Minimum direct gap across crystals of space group R3m: progress toward a match

We have been working through 9 crystals of space group R3m to find one with a minimum direct gap of 2.310 eV, within 0.100 eV, by calculating the minimum direct gap of each candidate in turn with G0W0@PBE in VASP. Structural relaxation had already been carried out with PBEsol before these values were calculated. Below, each candidate appears with its mean atomic mass, which was available from the outset.

| candidate | mean atomic mass (u) |
|---|---|
| GaAlSb2 | 85 |
| AlInP2 | 51 |
| TlBiTeSe | 155 |
| KCNO | 20 |
| MgSiN2 | 20 |
| BaSrTi2O6 | 42 |
| Hf2NiPtSn2 | 141 |
| GaAlN2 | 31 |
| Tl3SbS3 | 119 |

Since earlier work on crystals of space group R3m found that a higher mean atomic mass usually accompanies a smaller minimum direct gap, the candidates were chosen with this in mind.

The search opened with MgSiN2, which gave 3.134 eV. The result was too high. We therefore chose a candidate with a higher mean atomic mass, BaSrTi2O6 with 42 u, and obtained 3.541 eV. The result for BaSrTi2O6 moved away from the target, contrary to the rule of thumb, so the mean atomic mass is evidently not all that counts. We continued the search from there. Since the value lay above the target, the next candidate was GaAlSb2, which has a higher mean atomic mass of 85 u, and its calculation returned 0.940 eV. From a linear estimate based on the last two results we expected the target near a mean atomic mass of 62 u, so we took AlInP2, the closest remaining candidate at 51 u, and obtained 2.377 eV. The search therefore stopped with this crystal as the one being looked for.